The aim is to identify the biaxial strain in the (11-20) plane for which the volume per atom of Tl8Te2SeC4S (R3m) equals 25.196 Å³ to within 0.070 Å³. This is addressed by calculations with UPET at the PET-OMat-S+D3(BJ) level. The set of settings for which runs are possible is limited to -2, -1, 0, +1 and +2 %.

Starting at +2 %, the calculation yields 25.849 Å³.

Because stretching a crystal usually gives it more volume, and the current value is too high, the search was moved to 0 %. There, 25.157 Å³ was obtained.

The result therefore agrees with the target of 25.196 Å³ within the tolerance, so no further runs were made. In total, two runs were required.

By interpolating between the calculated points, a setting of about +0.11 % is estimated for a value of exactly 25.196 Å³.